### Using the biaxial strain in the (001) plane to reach a target strain normal to the plane for AlP (zinc blende)

The task: find the biaxial strain in the (001) plane at which AlP (zinc blende) has a strain normal to the plane of −1.968 %, give or take 0.200 %. Calculations with GFN1-xTB, run in tblite, will answer it. Before you choose, check which settings are available. The calculations exist only for -2, -1, +1 and +2 %.

The first calculation, at −2 %, gives 2.003 %. So far the value is too high. Since a crystal that is stretched in a plane usually gets thinner across it, the next setting should lie on the side this points to, so we try +1 %. It gives −1.010 %. Next, we draw a straight line through the last two points. It meets the target near +2.0 %, so we run at +2 %, the closest setting, and get −2.064 %. Here the result matches the target of −1.968 % within the tolerance, and the search ends.